## A crystal with the wanted formation energy, picked from crystals that contain aluminium

We want a crystal with a formation energy of -0.338 eV/atom, within 0.060 eV/atom, from a list of 11 crystals that contain aluminium. Method: SevenNet-l3i5, program: SevenNet 0.13.0, one candidate per run. The table below gives the mean nearest-neighbour distance of each candidate, taken from earlier calculations.

| candidate | structure | mean nearest-neighbour distance (Å) |
|---|---|---|
| AlCu6Sn | Pmm2 | 2.596 |
| NbMnAlCo | F-43m | 2.588 |
| AlB2N3 | Cmc2_1 | 1.616 |
| AlGaPN | Pmc2_1 | 2.043 |
| Y6AlGaC2 | Fm-3m | 2.643 |
| Al2CoNi | P4/mmm | 2.479 |
| AlGa5N6 | P3m1 | 1.948 |
| NbAlPb2O6 | Fm-3m | 2.126 |
| AlGaCu2O4 | P-31m | 1.898 |
| Mn2AlInCd2Cu2 | P4mm | 2.719 |
| Hf3Nb3Al6C10 | P-3m1 | 2.112 |

In earlier results for crystals that contain aluminium, those with a larger mean nearest-neighbour distance mostly showed a higher formation energy. So we lean on the mean nearest-neighbour distance when choosing.

Run 1 is Al2CoNi, and the formation energy comes out as -0.661 eV/atom.

That falls short. Trying a larger mean nearest-neighbour distance with Mn2AlInCd2Cu2 (2.719 Å) gives 0.054 eV/atom.

Linear estimate: a mean nearest-neighbour distance of about 2.587 Å. The nearest remaining candidate is NbMnAlCo at 2.588 Å, which gives -0.355 eV/atom.

This is the crystal we were looking for, found after three runs.